Finding a suitable minimum direct gap among crystals that contain tin

We ask which of 10 crystals that contain tin has a minimum direct gap of 1.4 eV, within 0.1 eV. The minimum direct gap is calculated with rev-vdW-DF2 in VASP 6.6.1, one candidate at a time.

Each candidate's formation energy is known from earlier calculations. These values are shown below.

| candidate | formation energy (eV/atom) |
|---|---|
| CdSn3S4 (C2/m) | -0.55 |
| Sn2Se3S (P2/m) | -0.38 |
| MgSn3O4 (Cm) | -1.59 |
| HfSn2SeS5 (Cm) | -0.83 |
| MgSnS2 (P4mm) | -0.80 |
| ZnSnPb2O4 (I4mm) | -1.27 |
| Ge7SnSe6S2 (Pm) | -0.31 |
| Mg2CdSnS4 (Pmm2) | -0.73 |
| ZrHfSn2S8 (Pm) | -1.09 |
| TiSn3Se4S4 (P-3m1) | -0.61 |

Within crystals that contain tin, earlier results link a higher formation energy to a smaller minimum direct gap in most cases, which offers a guide for the search.

Starting with TiSn3Se4S4, we obtain a minimum direct gap of 0.2 eV. That falls short of the target, which points to a lower formation energy. The next candidate is MgSn3O4 (-1.59 eV/atom), and it yields 1.4 eV. The search thus ends with this crystal, which matches the target of 1.4 eV within the tolerance. In total it took two runs.